### Screening crystals that contain tellurium for c-axis lattice thermal conductivity at 300 K

Among 13 crystals that contain tellurium, one with a c-axis lattice thermal conductivity at 300 K of 2.4 W/(m K) within 0.3 W/(m K) is sought. Candidates are calculated one after another using PBEsol in the unnamed code. Each candidate's Debye temperature has been determined in earlier calculations. The values are as follows.

| candidate | structure | elastic Debye temperature (K) |
|---|---|---|
| Pb8Te4SeS3 | R-3m | 200.57 |
| Cd3HgTe2Se2 | P3m1 | 157.03 |
| Zn3Te2S | P3m1 | 249.72 |
| Cd4HgTe3Se2 | R3m | 159.51 |
| Cu2HgGeTe4 | I-42m | 194.68 |
| Cd6Te3Se2S | P3m1 | 167.81 |
| Hg5Te4Se | R3m | 137.38 |
| InAgHg2Te4 | I-42m | 148.04 |
| Pb3TeSeS | P3m1 | 204.11 |
| Cu3SbTe4 | I-42m | 191.12 |
| Cd5Te4Se | R3m | 163.74 |
| MgCd3Te2Se2 | P3m1 | 169.87 |
| Zn5Te2Se3 | R3m | 249.96 |

For crystals that contain tellurium, previous results show a higher c-axis lattice thermal conductivity at 300 K in most cases where the Debye temperature is higher. This relation directs the search. The initial calculation, for Zn3Te2S, yields 7.8 W/(m K). This is too high, so a crystal with a lower Debye temperature is taken next: MgCd3Te2Se2, whose Debye temperature is 169.87 K. It gives 3.5 W/(m K). The last two results, taken on a straight line, point to a Debye temperature of about 149.44 K. The closest remaining crystal, InAgHg2Te4 with 148.04 K, gives 1.4 W/(m K). A straight line through the last two results places the target at a Debye temperature of about 158.44 K. Of the remaining candidates, Cd4HgTe3Se2 comes closest (159.51 K) and gives 1.3 W/(m K). For Cd4HgTe3Se2, the value departs from the target rather than approaching it. The Debye temperature thus accounts for only part of the variation, and further candidates are needed. As the result falls short of the target, the next candidate has a higher Debye temperature. This is Cd6Te3Se2S, at 167.81 K, which gives 2.6 W/(m K). The result matches the target of 2.4 W/(m K) within the tolerance, so this is the crystal that was looked for.